Searching crystals of three elements for a set minimum direct gap

Which of 10 crystals of three elements had a minimum direct gap of 2.51 eV, within 0.08 eV? We calculated one candidate after another with PBE in CP2K 2026.2. The mean nearest-neighbour distance of each candidate was known from earlier calculations:

| candidate | structure | mean nearest-neighbour distance (Å) |
|---|---|---|
| ZnIn2Se4 | I-4 | 2.551 |
| Cs2SnBr6 | Fm-3m | 2.972 |
| Mg3ZnS4 | P-6m2 | 2.474 |
| BaPbO2 | P4/mmm | 2.719 |
| BaCO3 | R32 | 1.596 |
| LuTlO2 | R-3m | 2.436 |
| K2PdH4 | I4/mmm | 2.011 |
| Al4As3P | R3m | 2.446 |
| AlGaO3 | Cm | 1.845 |
| Al2CS | R3m | 2.039 |

Earlier results for crystals of three elements showed that those with a larger mean nearest-neighbour distance mostly had a smaller minimum direct gap, and this guided the choice.

First, ZnIn2Se4 was calculated and gave 0.93 eV.

Since the result was too low, we chose AlGaO3, with a smaller mean nearest-neighbour distance of 1.845 Å. It gave 3.02 eV.

Following a straight line through the last two points to a mean nearest-neighbour distance of about 2.017 Å, we chose K2PdH4 (2.011 Å). The result was 2.54 eV.

This was the crystal the search had been looking for, found after three runs.